### Finding a suitable formation energy among crystals that contain hafnium

The question addressed here is which of 13 crystals that contain hafnium reaches a formation energy of -0.63 eV/atom, allowing a deviation of 0.10 eV/atom. Candidates were calculated singly with r2SCAN in VASP. Earlier calculations provide the mean nearest-neighbour distance for every candidate, as given in the following table.

| candidate | mean nearest-neighbour distance (Å) |
|---|---|
| HfP2 (P6/mmm) | 2.531 |
| Zr3HfC4 (Cmmm) | 2.340 |
| ScHfW2Mo2 (Imm2) | 2.823 |
| ZrHfSi3Ge (Cm) | 2.579 |
| HfSn3O8 (I-42m) | 2.016 |
| HfNb2N3 (C2/m) | 2.185 |
| HfSnTe2S2 (Imma) | 2.667 |
| Zr2HfSiN4 (Pmm2) | 2.111 |
| HfWO5 (I4mm) | 1.867 |
| Hf2AlC (Imm2) | 2.262 |
| HfSiSn2O8 (C2/m) | 1.902 |
| HfSi2Ge4SnO16 (Cm) | 1.862 |
| HfMoN2O2 (C2/m) | 1.910 |

Among crystals that contain hafnium, a larger mean nearest-neighbour distance has in earlier results mostly gone together with a higher formation energy, and the search makes use of this.

A first calculation on HfSn3O8 yields -2.27 eV/atom. As the result falls short of the target, the search moves to a larger mean nearest-neighbour distance. The next candidate, ZrHfSi3Ge (2.579 Å), yields -0.58 eV/atom. Since the value is within the tolerance, this crystal is identified as the one sought, and no further candidates need to be examined.